### GaAs (zinc blende): biaxial strain in the (110) plane required for a given density

We look for the biaxial strain in the (110) plane at which GaAs (zinc blende) has a density of 4.984 g/cm³, within 0.010 g/cm³. The runs use MACE-MPA-0 in MACE. Only the following settings are available for calculation: -1.5, -0.75, 0, +0.75 and +1.5 %.

Starting at 0 % gives 5.083 g/cm³. The last result is too high, and stretching a crystal usually lowers its density. Accordingly, +0.75 % is tried next. It yields 5.031 g/cm³. The linear estimate from the last two runs is about +1.43 %. The next run is at the nearest setting, +1.5 %, and gives 4.979 g/cm³. The deviation from the target 4.984 g/cm³ is within the tolerance. The search ends here.

For reference, the runs are tabulated here in the order in which they were carried out.

| strain (%) | density (g/cm³) |
|---|---|
| 0 | 5.083 |
| 0.75 | 5.031 |
| 1.5 | 4.979 |